**A screen of point defects in crystals that contain germanium by maximum gap near the Fermi level**

The search covers 13 point defects in crystals that contain germanium, looking for a maximum gap near the Fermi level of 0.342 eV with a tolerance of 0.060 eV. Each candidate is calculated separately with GFN1-xTB in tblite.

For each candidate, the change in volume per atom is known from earlier calculations and appears in the following table.

| candidate | crystal structure | defect | change in volume (%) |
|---|---|---|---|
| Si3Ge5 | P3m1 | As-doped, cell of 32 atoms | -0.5 |
| Si7Ge3 | Cm | Al-doped, cell of 30 atoms | 0.7 |
| Si3Ge | R3m | 12.5% As, +4.5% biaxial strain in the (0001) plane | -0.9 |
| GeC | P3m1 | P-doped, cell of 30 atoms | 5.3 |
| Si2GeC3 | P3m1 | Ga-doped, cell of 24 atoms | 1.6 |
| Si5GeN8 | R-3m | Ga-doped, cell of 28 atoms | 1.7 |
| Si7Ge8Sn | Cm | Sb-doped, cell of 32 atoms | 1.0 |
| SiGe5 | Imm2 | B-doped, +1% biaxial strain in the (001) plane, cell of 30 atoms | -2.4 |
| SiGe | zinc blende | Sb-doped, cell of 32 atoms | 0.3 |
| Si3Ge2 | C2/m | P-doped, cell of 30 atoms | -1.0 |
| Si2GeN4 | Cc | Ga-doped, cell of 28 atoms | 1.0 |
| Si2Ge | P-3m1 | As-doped, cell of 24 atoms | -0.9 |
| Ge3C5 | P-43m | As-doped, cell of 64 atoms | 0.1 |

Within point defects in crystals that contain germanium, those with a larger change in volume per atom have mostly shown a larger maximum gap near the Fermi level in earlier results, and the selection follows this rule.

For As-doped Ge3C5, the first candidate, the result is 1.536 eV. The value is too high, which points to a smaller change in volume per atom. The next candidate, B-doped SiGe5 at -2.4 %, gives 0.214 eV. With the result below the target, the search moves to a larger change in volume per atom and takes P-doped Si3Ge2 (-1.0 %), which gives 0.412 eV. At this point the search is closed without a result. Its guiding rule and the values obtained so far require change in volume per atom between -2.4 % and -1.0 %. The untried candidates all lie outside this window. The nearest computed value was P-doped Si3Ge2's, at 0.412 eV.